Strain along [0001] under uniaxial stress as a route to a target band gap in SiO2 (P6_222)

At which strain along [0001] under uniaxial stress does the band gap of SiO2 (P6_222) reach 6.26 eV, within 0.01 eV? Calculations with r2SCAN in VASP answer this. Runs could be performed at 0, +1, +2 and +3 % and at no other settings.

The search begins at +2 %, which gives 6.23 eV. With the result too low and no direction yet known, a second run is made at +1 %, giving 6.26 eV. Since this is within the tolerance of the target value, the search was complete after two runs.